### Which biaxial strain in the (001) plane gives Sc2TiSiO7 (Cm) the volume per atom we want?

Calculations with rigid-ion Morse, run in LAMMPS, are used here to find the biaxial strain in the (001) plane that brings the volume per atom of Sc2TiSiO7 (Cm) to 12.17 Å³ within 0.02 Å³. The calculations can only be run at a fixed set of settings: -3.6, -2.4, -1.2 and 0 %.

To begin with, a calculation at −1.2 % yields 12.32 Å³. It is well established that stretching a crystal usually gives it more volume. Given that the current value is too high, −3.6 % is the natural next choice, and it yields 12.02 Å³. Going by a straight line through the last two runs, the target should be near −2.4 %. The nearest setting, −2.4 %, produces 12.17 Å³. Close enough: the search is complete.